# A search over crystals that contain silver for a given mean nearest-neighbour distance

The task is to pick out, from 13 crystals that contain silver, a crystal whose mean nearest-neighbour distance is 2.387 Å within 0.040 Å. Each candidate is calculated in turn with PBEsol, using the unnamed code.

For every candidate the mean atomic mass is already available, as shown in the following table.

```
candidate              mean atomic mass (u)
Ag5PBr2 (R-3m)                         91.3
Zn2AlAgSe2S2 (Fmm2)                    61.0
Ag3Sn (Cu3Au type)                    110.6
CuAgRh (P3m1)                          91.4
GaAg2Au (P-6m2)                       120.6
Zn2AlAgSO3 (Cm)                        43.2
BaAgBi (P6_3/mmc)                     151.4
Al3Ni2Ag (P4/mmm)                      51.0
Ti2CuAg (P4/mmm)                       66.8
La2Ag2Si3O10 (I4/mmm)                  43.4
LaAgSO (P3m1)                          73.7
CuAg (Pmmn)                            85.7
AgPtW3Mo3 (Pmmm)                      142.8
```

Among crystals that contain silver, a higher mean atomic mass has mostly gone with a larger mean nearest-neighbour distance in earlier results. That helped decide which candidate to try.

Starting with Ti2CuAg, the result was 2.680 Å. The result lies above the target. The next candidate was La2Ag2Si3O10, with a lower mean atomic mass of 43.4 u, and it gave 1.903 Å. A straight line through the last two results puts the target at a mean atomic mass of about 58.0 u. Of the candidates left, Zn2AlAgSe2S2 comes nearest, at 61.0 u, and it gave 2.347 Å. That matches the target of 2.387 Å within the tolerance, so this is the crystal I was looking for. It took three runs to find it.